Using FLEUR with LDA (VWN), runs for Zr2BrN2Cl (Pmm2) at different values of biaxial strain in the (001) plane are made until the minimum direct gap comes within 0.01 eV of 1.59 eV. No relaxation was part of these runs. The structures had already been relaxed with PBE+D3(BJ). Only -0.8, 0, +0.8 and +1.6 % are available as settings for the runs.

First run at 0 %: 1.74 eV.
That is too high, and one run does not show which way to move, so a second run goes at +0.8 %. It gives 1.67 eV.
From the last two runs, a linear estimate gives roughly +1.71 %. The closest setting that can be run is +1.6 %, and it yields 1.60 eV.
That is within tolerance, so the search stops here.